Setting share of Al replaced by In for a target density in Al6WO12 (R-3)

Which share of Al replaced by In gives Al6WO12 (R-3) a density of 7.5 g/cm³? The tolerance is 0.1 g/cm³. Runs with PBEsol in VASP settle this. Each run must use one of the settings 0, 33.3, 50, 83.3 and 100 %.

At 50 % the result is 6.4 g/cm³. The value is too low. One run gives no direction. The second run, at 100 %, yields 7.5 g/cm³. The tolerance is met. The search is complete after two runs.